At which biaxial strain in the (10-10) plane does the minimum optical phonon frequency of Ni (hcp) reach 138.08 cm⁻¹, within 0.50 cm⁻¹? We answer this with MACE-MPA-0 calculations in MACE. Only the settings -3, -2, -1 and 0 % are admissible for the calculations.

Starting from 0 %, the calculation gives 135.07 cm⁻¹. The first run used a setting at one end of the available range and gave a value below the target, so only settings on one side remain. The next run, at −2 %, gives 141.59 cm⁻¹.

From a straight line through the last two runs, the target lies near −0.9 %. Running at the nearest setting, −1 %, yields 138.30 cm⁻¹. The result is close enough to the target of 138.08 cm⁻¹, so no further runs are needed.